**Finding the biaxial strain in the (0001) plane that gives Ti4C3N (R-3m) a chosen mean nearest-neighbour distance**

We look for the biaxial strain in the (0001) plane at which Ti4C3N (R-3m) has a mean nearest-neighbour distance of 2.149 Å, within 0.001 Å, using MACE-MPA-0 in MACE. Runs are possible only at the following settings: -0.75, 0, +0.75 and +1.5 %.

Our first run is at 0 %. It yields 2.142 Å. The current result is too low. We know that stretching a crystal usually moves its atoms apart, so we move to +0.75 %, and the value there is 2.149 Å. This is within the tolerance, so the search ends here.